The question was at which strain along [1-100] under uniaxial stress the density of MnFe2Ni9 (P-3m1) reaches 8.973 g/cm³, within 0.005 g/cm³. It was answered by calculations with PBEsol in VASP. The settings at which runs are possible are limited to -0.75, 0, +0.75 and +1.5 %.

At 0 %, the first run gave 9.005 g/cm³. It is known that stretching a crystal usually lowers its density. With the current value too high, the search was therefore moved to +1.5 %, where 8.944 g/cm³ was found. The last two runs, joined by a straight line, reach the target at about +0.79 %. The run at +0.75 %, the nearest available setting, gave 8.975 g/cm³. This lies within the tolerance, and the search was stopped after three runs.